**Searching crystals that contain aluminium for a wanted minimum direct gap**

We are looking for a crystal among 10 crystals that contain aluminium whose minimum direct gap is 1.1 eV to within 0.1 eV. The minimum direct gap is calculated for one candidate after another, using revTPSS in VASP. We begin with what earlier calculations tell us: the volume per atom of every candidate, shown in the table below.

| candidate | structure | volume per atom (Å³) |
|---|---|---|
| Al2GaBN4 | I-42m | 9.4 |
| ScAlGa2N4 | P-42m | 12.0 |
| Al2Ga2InSb5 | Cm | 30.2 |
| ScAlGa2O6 | R3 | 10.1 |
| LaLuAl2O6 | Imm2 | 10.3 |
| Sr2NbAlO6 | I4/m | 12.1 |
| ScAlO3 | cubic perovskite | 9.5 |
| AlSb | wurtzite | 29.5 |
| Cs2NaAlH6 | Fm-3m | 15.5 |
| Mg2NbAlO6 | Fm-3m | 11.1 |

To choose among the candidates, we relied on a trend seen in earlier results for crystals that contain aluminium: a larger volume per atom mostly goes with a smaller minimum direct gap. First we calculate Mg2NbAlO6, which gives 1.6 eV. That lies above the target, so we move to Sr2NbAlO6, which has a larger volume per atom of 12.1 Å³. The calculation gives 2.9 eV. Against the rule of thumb, Sr2NbAlO6 takes us further from the target. The volume per atom is clearly not the whole story, but the search goes on. Since we are above the target, we look for a larger volume per atom. For AlSb it is 29.5 Å³, and the result is 1.1 eV. With this result the crystal meets the requirement, and the search stops.